## The band gap of Al2O3 (R-3c) as a function of strain along [0001] under uniaxial stress

The aim here is to find the strain along [0001] under uniaxial stress at which the band gap of Al2O3 (R-3c) reaches 6.44 eV, within 0.01 eV. The calculations use r2SCAN in Quantum ESPRESSO 7.5. Before these calculations, the structures were relaxed with a different method, PBE. Only the settings 0, +0.8, +1.6 and +2.4 % were available for the calculations.

Starting with 0 %, we get 6.48 eV. Because the starting setting was already at the edge of the range, a result that is too high leaves the search with only one direction to move in. Trying +0.8 % next gives 6.44 eV. Since the result now agrees with the target within the tolerance, no further runs are needed.